Calculations with mBJ in VASP are used to find the strain along [111] under uniaxial stress at which the band gap of Sr2ZrTiO6 (Fm-3m) comes to 3.43 eV, to within 0.01 eV. Prior to these calculations, the structures had been relaxed with PBEsol. Calculations are available only at 0, +1, +2 and +3 %.

A first calculation at 0 % yields 3.46 eV. A value that is too high at the very edge of the range leaves only one direction open. Accordingly, +1 % is tried next, with a result of 3.43 eV. The value is thus close enough to the target of 3.43 eV, and the search concludes.